# Search for the share of As replaced by Sb at which Ga4As3P (P-43m) reaches a target formation energy

The target is a formation energy of -0.2111 eV/atom for Ga4As3P (P-43m), with an accepted deviation of 0.0090 eV/atom. The required share of As replaced by Sb is found from a series of PET-OMat-S calculations in UPET. Runs are possible at the following settings only: 0, 33.3, 66.7 and 100 %.

The initial setting is 33.3 %, for which the calculation gives -0.2683 eV/atom. With the value too low and the direction unknown, the next run is placed at 0 %, where -0.3474 eV/atom is found. A straight line through the last two runs reaches the target at about 57 %. The nearest available setting, 66.7 %, is used next and gives -0.2093 eV/atom. The search therefore ends, the target of -0.2111 eV/atom having been reached within the tolerance after three runs.